Finding the share of Si replaced by Sn that gives Si (diamond) its target shear modulus

We want the share of Si replaced by Sn at which the shear modulus of Si (diamond) comes to 27.5 GPa, give or take 2.0 GPa, and we are finding it with PET-MAD-S 1.6 in UPET 0.3.1. Runs are only possible at 0, 37.5, 50, 75 and 100 %.

At 75 %, the starting point, the result is 22.9 GPa. Since the value is too low and one run can't show the direction, we checked 50 % as well, which gives 27.4 GPa. That result falls inside the tolerance, which completes the search.